There are 10 crystals of space group P1 to choose from. We want one with a band gap of 1.005 eV, give or take 0.070 eV. We calculate one candidate at a time with PBE in SIESTA. The crystal structures were relaxed with PBEsol before these calculations. The table below gives the known mean atomic mass of every candidate.

<table>
<tr><th>candidate</th><th>mean atomic mass (u)</th></tr>
<tr><td>Li3Mg2AgC4O12</td><td>19</td></tr>
<tr><td>La2YScBe4O10</td><td>34</td></tr>
<tr><td>ZrHf2Ge3N8</td><td>56</td></tr>
<tr><td>Zn4Cd6Te3SeS6</td><td>80</td></tr>
<tr><td>B3P2C6N</td><td>15</td></tr>
<tr><td>LiMg2Ag3C4O12</td><td>28</td></tr>
<tr><td>ScAlGa2O6</td><td>31</td></tr>
<tr><td>ZrHf2Si3N8</td><td>46</td></tr>
<tr><td>Zn4Cd6TeSe3S6</td><td>75</td></tr>
<tr><td>ZrHf2Sn3N8</td><td>65</td></tr>
</table>

The choice was guided by earlier results for crystals of space group P1. In that group, those with a higher mean atomic mass mostly have a smaller band gap.

We start with B3P2C6N. The result is 1.638 eV.

The value is too high, so the next crystal needs a higher mean atomic mass. We try LiMg2Ag3C4O12 (28 u) and get 1.858 eV.

The result for LiMg2Ag3C4O12 moved away from the target. This goes against the rule of thumb. So mean atomic mass is not all that counts. We continue the search. Since the result is too high, we look for a higher mean atomic mass. ZrHf2Si3N8 has 46 u. Its result is 2.638 eV.

With ZrHf2Si3N8, we got further from the target. This does not fit the rule of thumb. The mean atomic mass is only part of the story. The search continues. Since the result is too high, we look for a higher mean atomic mass. Zn4Cd6Te3SeS6 has 80 u. Its result is 1.044 eV.

The value is close enough to 1.005 eV. This crystal is the answer.